Here's the question. At what biaxial strain in the (001) plane does the in-plane stress of WO3 (ReO3 type) reach -3.512 GPa, within 0.700 GPa? We answer it with PBE calculations in SIESTA 5.4.2. The choices are -1, -0.5, +0.5 and +1 %. Those are the only settings we can run.

First run: -1 %. Result: -6.998 GPa. Our value is too low. Because more stretching needs more tensile stress, the next step is -0.5 %. It gives -3.263 GPa. That is within the tolerance. We stop here.